**Finding the strain along [100] under uniaxial stress at which RuP2 (Pnnm) reached a chosen effective electron mass**

Using r2SCAN in VASP, we searched for the strain along [100] under uniaxial stress at which the effective electron mass of RuP2 (Pnnm) came to 0.671 mₑ, within 0.007 mₑ. Calculations could be done only for the settings 0, +1, +2 and +3 %, and no values between or beyond these were available.

The search began at 0 %, with a result of 0.683 mₑ.
Since the first run had been at the end of the available settings and its value was too high, the remaining candidates all lay on one side. Running +1 % next gave 0.649 mₑ.
In the end no available setting worked. The target, 0.671 mₑ, was between the values from 0 % and +1 %, and both missed the tolerance. The best of these was 0 % at 0.683 mₑ. A linear fit between the two results suggested about +0.4 %.